This part of the data set records a search for the biaxial strain in the (001) plane that brings the density of Zn2BeHgTe4 (C2) to 6.20 g/cm³, to within 0.01 g/cm³, using calculations with PBEsol in VASP. Calculations in this data set can be run only at 0, +0.8, +1.6 and +2.4 %, and no intermediate settings are available.

Starting at 0 %, the value obtained is 6.33 g/cm³. The result up to here was too high. Given that stretching a crystal usually lowers its density, the appropriate next setting was +1.6 %, and it gave 6.20 g/cm³. At +1.6 % the calculation gives 6.20 g/cm³, close enough to 6.20 g/cm³, and the search ends after two runs.